Search among crystals that contain magnesium for a target volume per atom

Candidates are taken from 14 crystals that contain magnesium and calculated one by one with VASP 6.6.1 at the PBEsol level, until one has a volume per atom within 0.500 Å³ of 29.841 Å³. Mean atomic mass is already known for each candidate:

| candidate | structure | mean atomic mass (u) |
|---|---|---|
| MgAg2 | Immm | 80 |
| MgIn2O4 | I4/mmm | 45 |
| Mg2Cd4SeS5 | P3m1 | 61 |
| Mg4ZnCdO6 | P2/m | 31 |
| Mg8GePb3 | Pm-3m | 74 |
| Mg6Te5Se | P-3m1 | 72 |
| MgZn5Te2S4 | P3m1 | 61 |
| Mg2In3As3 | P4mm | 77 |
| Mg3Hg2Te3S2 | Cm | 92 |
| Mg2CdSeS2 | Cmc2_1 | 51 |
| Mg2SnSe2S | I4mm | 60 |
| Mg3Zn3CdHg5S12 | P31m | 74 |
| MgCu2S2 | I4/mmm | 43 |
| CaMg5GeSnO2 | Amm2 | 38 |

Trend used for selection, valid for crystals that contain magnesium: a higher mean atomic mass usually goes with a larger volume per atom, according to earlier results. Candidate 1: Mg8GePb3, result 25.180 Å³. Too low. Next candidate with a higher mean atomic mass: Mg3Hg2Te3S2 (92 u), result 29.745 Å³. This crystal fits the search, which ends after two runs.